We have 16 crystals with the cubic perovskite structure that contain oxygen, and we want the one whose volume per atom comes to 12.8 Å³, give or take 0.1 Å³. Each candidate gets its own r2SCAN calculation in VASP. For every candidate we already know the mean atomic mass, listed below.

```
candidate  mean atomic mass (u)
NaMoO3                       33
TiSnO3                       43
TaPbO3                       87
BaCrO3                       47
ScInO3                       42
TlBiO3                       92
TiGeO3                       34
InFeO3                       44
BaGeO3                       52
BaWO3                        74
BaTaO3                       73
CsSbO3                       61
BaMoO3                       56
CaMnO3                       29
CaMoO3                       37
LaGaO3                       51
```

Earlier results for crystals with the cubic perovskite structure that contain oxygen show that those with a higher mean atomic mass mostly have a larger volume per atom, and we use this to guide the choice.

We begin with CaMnO3. The calculation gives 10.4 Å³. As the result falls short of the target, CsSbO3, with a higher mean atomic mass of 61 u, is calculated next and gives 14.1 Å³. A straight line through the last two results puts the target at a mean atomic mass of about 50 u. Of the crystals left, LaGaO3 comes closest with 51 u, and it gives 11.7 Å³. Linearly, the last two results point to a mean atomic mass near 56 u. The closest candidate still open is BaMoO3 at 56 u, which gives 13.2 Å³. A straight line through the two latest results crosses the target at a mean atomic mass of about 55 u. So we pick BaGeO3, with 52 u, and get 12.1 Å³. One thing to write down before we move on: this search finished without a hit. The rule we searched by and the numbers so far both point to a mean atomic mass between 52 u and 56 u, yet none of the candidates left untried has one in that range. Of everything we ran, BaMoO3 came closest, at 13.2 Å³.